**Picking a crystal by band gap among crystals with the zinc-blende structure**

The goal is to find, among 10 crystals with the zinc-blende structure, a crystal whose band gap is 1.52 eV to within 0.10 eV. The band gap was computed with WC in Elk 10.4.9, candidate by candidate. Structural relaxation was done separately, with PBE, before any of these values were calculated. The table lists the mean atomic mass of each candidate, which was known beforehand:

```
candidate  mean atomic mass (u)
HfGe                     125.56
CdTe                     120.00
LiCl                      21.20
AlN                       20.49
AlAs                      50.95
CdS                       72.23
HgTe                     164.09
GaN                       41.87
CdSe                      95.69
AlSb                      74.37
```

Among crystals with the zinc-blende structure, the earlier data show mean atomic mass and band gap mostly moving in opposite directions: a higher mean atomic mass usually means a smaller band gap. The choice of candidates follows that.

1. The first calculation is for CdTe. It gives 0.48 eV.
2. The value falls short, so the search moves to a lower mean atomic mass. CdSe, with 95.69 u, comes out at 0.33 eV.
3. CdSe went in the opposite direction to what the mean atomic mass suggested, so the mean atomic mass is only a rough guide. Since the result is below the target, I picked a crystal with a lower mean atomic mass, CdS with 72.23 u, and got 0.87 eV.
4. From the last two results, a linear estimate gives a mean atomic mass of about 43.99 u. Of the remaining crystals, GaN is nearest with 41.87 u. Its result is 1.48 eV.

It's within the tolerance, so this is the one. Total: four runs.